Screening crystals that contain sulfur for a set value of maximum zone-centre phonon frequency without LO shift

Among 11 crystals that contain sulfur, one is sought whose maximum zone-centre phonon frequency without LO shift equals 765.33 cm⁻¹ to within 20.00 cm⁻¹. Candidates are calculated one by one with MACE-MPA-0 in MACE.

The table lists the volume per atom of each candidate, taken from earlier calculations.

| candidate | volume per atom (Å³) |
|---|---|
| Mg2Cd2TeS3 (P3m1) | 27.025 |
| Sc2Ni3S2 (R-3m) | 15.110 |
| CsPt2S3 (R-3m) | 27.593 |
| Ni3Se2S (Cmcm) | 17.037 |
| Rb4VS4 (P-43m) | 32.525 |
| AlInCu2S4 (P-3m1) | 20.956 |
| Cr2SO9 (Cmmm) | 12.450 |
| Zr2Sn2SeS7 (Cm) | 24.648 |
| Cd7Se2S5 (R3m) | 27.377 |
| Li8SO3 (P-42m) | 14.823 |
| Ba4BiPS (I4mm) | 41.801 |

Among crystals that contain sulfur, a larger volume per atom has mostly gone with a lower maximum zone-centre phonon frequency without LO shift in earlier results. The choice of candidates follows this.

Mg2Cd2TeS3 is calculated first and gives a maximum zone-centre phonon frequency without LO shift of 341.77 cm⁻¹. The result falls short of the target. The next candidate should have a smaller volume per atom, and Li8SO3, at 14.823 Å³, is chosen. It yields 763.82 cm⁻¹. The target was 765.33 cm⁻¹. This crystal meets it within the tolerance, so the search stops here.